Crystals of space group P4/mmm that contain selenium screened by transverse speed of sound

The aim was to find which of 12 crystals of space group P4/mmm that contain selenium had a transverse speed of sound of 2.12 km/s, within 0.06 km/s. The transverse speed of sound was calculated with PBEsol in GPAW, one candidate at a time.

The table below gave the known mean atomic mass of each candidate.

| candidate | mean atomic mass (u) |
|---|---|
| CdPbSe2 | 119.4 |
| Ca2TeSe | 71.7 |
| Sr2SeS | 71.6 |
| Ba3GeSe4 | 100.1 |
| SrLi4Se2I2 | 58.6 |
| CaZrSeO2 | 48.5 |
| Ge2SeS | 64.1 |
| Sn4Te3Se | 117.1 |
| SnPb3Te3Se | 150.3 |
| SrZrSeO2 | 58.0 |
| GaInSe2 | 85.6 |
| Pb4Te3Se | 161.3 |

Since earlier results for crystals of space group P4/mmm that contain selenium had mostly paired a higher mean atomic mass with a lower transverse speed of sound, this relation was used to pick the next candidate.

1. The search started with SrZrSeO2, for which the result was 3.45 km/s.
2. A result that high called for a higher mean atomic mass. The next candidate, CdPbSe2, with a mean atomic mass of 119.4 u, gave 1.86 km/s.
3. The linear estimate from the last two results pointed to a mean atomic mass of about 109.4 u, and Sn4Te3Se, whose mean atomic mass was 117.1 u, came closest of the remaining crystals. It gave 2.14 km/s.

This crystal was the one sought, and no further candidates were examined.